### Setting the static permittivity of GeSiC2 (P-6m2) by varying the strain along [0001] under uniaxial stress

The task is to find the strain along [0001] under uniaxial stress at which GeSiC2 (P-6m2) has a static permittivity of 22.11, to within 0.20. Each run uses PBEsol+D3(BJ)-ATM in the unnamed code. Runs can only be done at -1, -0.5, 0, +0.5 and +1 %. Nothing in between is available.

The first run, at 0 %, gives 21.05. The value is below the target. To find the direction, a second run is made at -1 %, giving 23.85. From a linear estimate through the last two points, the target lies near -0.38 %. The closest available setting, -0.5 %, yields 22.21. This lies within the tolerance, and the search ends.